## Tuning MnCdSeS (Cm) to a chosen volume per atom by varying the biaxial strain in the (001) plane

This search asks which biaxial strain in the (001) plane gives MnCdSeS (Cm) a volume per atom of 25.916 Å³, within 0.020 Å³. The calculations are done with SevenNet-0 in SevenNet 0.13.0. Runs can be done at -1.5, -1, -0.5 and 0 %, but not at any setting in between or beyond.

The first run, at -1 %, gives 25.815 Å³. The value we have is too low, and we know that stretching a crystal usually gives it more volume. That points us to 0 %. This run gives 26.012 Å³.

A straight line through the last two runs reaches the target at about -0.49 %. The nearest available setting is -0.5 %, which gives 25.914 Å³. That meets the target of 25.916 Å³. The search is complete after three runs.